## Density across crystals of space group P3m1

There are 8 crystals of space group P3m1 to choose from. We want one whose density is 5.174 g/cm³, to within 0.080 g/cm³. The density is calculated for each candidate in turn, with Quantum ESPRESSO at the rev-vdW-DF2 level.

The mean atomic mass is already known for every candidate. It is listed below.

| candidate | mean atomic mass (u) |
|---|---|
| BePbS2 | 70.1 |
| Ge2SnPbTe5 | 123.2 |
| AlIn2B3N6 | 31.1 |
| IrTeO | 111.9 |
| Mo3Ge2Sn2C3 | 70.7 |
| InBiS2 | 97.0 |
| NbGe2AsTe5 | 105.7 |
| GeSn2C | 80.5 |

In earlier results for crystals of space group P3m1, candidates whose mean atomic mass is higher mostly have a density that is higher. We rely on this when choosing.

We start with IrTeO. The result is 10.938 g/cm³. Since the value is too high, we look for a lower mean atomic mass. BePbS2 has 70.1 u. It gives 5.416 g/cm³. Above target. The next choice is AlIn2B3N6, with a lower mean atomic mass of 31.1 u. Its result is 4.735 g/cm³. The mean atomic mass range left open by the search is 31.1 u to 70.1 u. This range follows from the results so far and the rule used to pick candidates. There are no untried candidates inside it. The search therefore ends here, after three runs. Of the crystals tried, BePbS2 came closest with 5.416 g/cm³.